## Search among films that contain selenium for a given electron affinity

Task: among 8 films that contain selenium, find one with an electron affinity of 4.181 eV ± 0.030 eV. Candidates are calculated one by one with PBEsol in VASP 6.6.1. Relaxation of the structures had been done with LDA in advance.

Earlier calculations give the band gap of all candidates. They are collected in the following table.

<table>
<tr><th>candidate</th><th>crystal structure</th><th>film</th><th>band gap (eV)</th></tr>
<tr><td>Cd3TeSe2(10-10)</td><td>–</td><td>11 Å, Te at the surface</td><td>0.772</td></tr>
<tr><td>BiSeI(010)</td><td>Pnma</td><td>6.3 Å</td><td>1.197</td></tr>
<tr><td>Zn3Cd2Se2S3(11-20)</td><td>R3m</td><td>5.9 Å</td><td>2.192</td></tr>
<tr><td>Ge3Se2O4(101)</td><td>–</td><td>7 Å, Se at the surface</td><td>0.676</td></tr>
<tr><td>TlSe(101)</td><td>I4/mcm</td><td>10.3 Å</td><td>0.537</td></tr>
<tr><td>Hg2TeSe(11-20)</td><td>P3m1</td><td>4.4 Å</td><td>1.536</td></tr>
<tr><td>Cd2TeSe(11-20)</td><td>P3m1</td><td>8.8 Å</td><td>1.604</td></tr>
<tr><td>CdSe(10-10)</td><td>–</td><td>11 Å, Se at the surface</td><td>1.167</td></tr>
</table>

For films that contain selenium, a larger band gap has mostly been found together with a smaller electron affinity in earlier results. The next candidate was selected on this basis.

Starting with Ge3Se2O4(101), an electron affinity of 4.566 eV is obtained. Since the result is too high, BiSeI(010) follows, its band gap being larger at 1.197 eV. It gives 4.189 eV. This result meets the target of 4.181 eV, so the crystal sought has been found, after two runs.